Which of 14 crystals that contain palladium has a density of 5.6 g/cm³, within 0.3 g/cm³? The density is calculated for one candidate at a time, with LDA in SIESTA. Known values of the mean atomic mass for the candidates are given in the following table.

| candidate | structure | mean atomic mass (u) |
|---|---|---|
| PdIrSi2 | P2_1/m | 88.70 |
| PdPtSiGe | Pmn2_1 | 100.55 |
| PdRu | P4/nmm | 103.75 |
| CuAuPd4Sn2 | Pmmm | 115.45 |
| PdSb2S6 | C2/m | 60.26 |
| NiPd2Si6 | Immm | 48.89 |
| Fe2CoPd | P4/mmm | 69.26 |
| PdPtSiGe | Pmc2_1 | 100.55 |
| InPd | CsCl type | 110.62 |
| NiPd2PtGe4 | Pm | 94.64 |
| Sr2CdPdO4 | P4/mmm | 57.26 |
| Au3PdSb | P2/m | 163.82 |
| Ti2AlPd3I2 | I-4m2 | 86.97 |
| PdB3P3 | Amm2 | 33.11 |

For crystals that contain palladium, earlier results indicate that the mean atomic mass and the density mostly rise together. Candidates were therefore chosen on this basis. CuAuPd4Sn2 is calculated first. A density of 12.3 g/cm³ is obtained. Since the value is too high, a candidate with a lower mean atomic mass is chosen. NiPd2Si6 (48.89 u) gives 5.5 g/cm³. The target 5.6 g/cm³ is thereby met, so this crystal was taken as the one looked for.